# Screening crystals that contain hafnium for a target minimum direct gap

Among 10 crystals that contain hafnium, the search looks for a minimum direct gap of 1.0 eV, within 0.1 eV. Each candidate is calculated in turn with PW91 in VASP. The geometries come from an earlier relaxation with PBEsol. Each candidate's mean atomic mass is known beforehand, as listed below.

| candidate | structure | mean atomic mass (u) |
|---|---|---|
| SrHf2PbO6 | Amm2 | 74.78 |
| ZrHf2TiO8 | C222 | 52.01 |
| Hf3SnPb2O9 | P4/mmm | 80.84 |
| Y2HfGeO7 | Cm | 49.18 |
| Ba2HfTiO6 | P4/mmm | 59.70 |
| Hf2SnPb3O9 | P4/mmm | 82.75 |
| Y2ZrHfO7 | Cm | 50.87 |
| SrHf2PbSe6 | Amm2 | 112.56 |
| SrHf2PbS6 | Amm2 | 84.42 |
| HfSiO4 | Cmmm | 45.10 |

Earlier results show a pattern for crystals that contain hafnium. Those with a higher mean atomic mass mostly have a smaller minimum direct gap, which guides the next pick.

Y2ZrHfO7 is run first and yields 4.6 eV. The result exceeds the target, so the search moves to a higher mean atomic mass: SrHf2PbSe6 (112.56 u) yields 0.5 eV. Below the target. A lower mean atomic mass is tried with SrHf2PbS6 (84.42 u), which gives 1.0 eV. This is the crystal that was sought, and the search ends.